### Finding the pressure at which AlCoCu (Pm) reaches a chosen maximum atomic spin moment

The question is at which pressure the maximum atomic spin moment of AlCoCu (Pm) reaches 1.01 μB, to within 0.01 μB. We answer it by calculation with PBE in GPAW. It is worth stating the constraint explicitly: the only settings available for runs are 0, 2.5, 5 and 7.5 GPa.

Starting at 0 GPa, we find 1.06 μB.

With the first run at one end of the range and its value too high, there is only one direction left to search. 2.5 GPa comes next and yields 1.01 μB. That lies within the tolerance of the target, so the search ends here.